Searching crystals of three elements for a given density

Target: a density of 5.788 g/cm³, within 0.200 g/cm³. Candidates: 14 crystals of three elements. Each is calculated in turn with SevenNet-l3i5 in SevenNet. Each candidate's mean atomic mass, known beforehand, is given below.

```
candidate	structure	mean atomic mass (u)
NbVC2	P-6m2	42.0
GaAl3As4	Cc	56.3
ZrNb3C4	R-3m	52.2
Ni9Sn2Sb	I4/mmm	74.0
V6SiGe	Pm-3	50.8
Al4CoIr2	R-3m	78.8
Na2PbO2	I4/mmm	57.0
CoRu2Sn	P4_2/mmc	94.9
ZnAlW2	P4/mmm	115.0
Nd2Ir2O7	Fd-3m	71.4
Ge4SeS3	C2/m	58.2
HfWO5	Pm	63.2
HfTiN	Cmmm	80.1
VMo2N3	R32	47.5
```

In earlier results for crystals of three elements, mean atomic mass and density mostly rise together. A candidate with a higher mean atomic mass is therefore expected to have a higher density.

1. Nd2Ir2O7 comes first. Its density is 9.078 g/cm³.
2. The last result is too high. A lower mean atomic mass points to NbVC2 (42.0 u), which gives 5.662 g/cm³.

That matches 5.788 g/cm³ within the tolerance. The search stops after two runs.